# Density of states near the Fermi level of Y2C (R-3m) as a function of thickness of a film with (10-11) faces

Aim: find the thickness of a film with (10-11) faces at which Y2C (R-3m) has a density of states near the Fermi level of 0.993 states/eV per atom, within 0.020 states/eV per atom. Method: r2SCAN, run in GPAW. The choice is restricted to 6.1, 9.1, 12.2 and 15.2 Å.

At 6.1 Å, the first calculation gives 1.234 states/eV per atom. Since the first run sat at the edge of the available settings and its value was too high, the remaining settings all lie on one side. Of these, 12.2 Å is tried next and gives 0.838 states/eV per atom. With the target between the results at 6.1 Å and 12.2 Å, the run at 9.1 Å comes next and gives 0.998 states/eV per atom. That is within the tolerance, so the search ends here.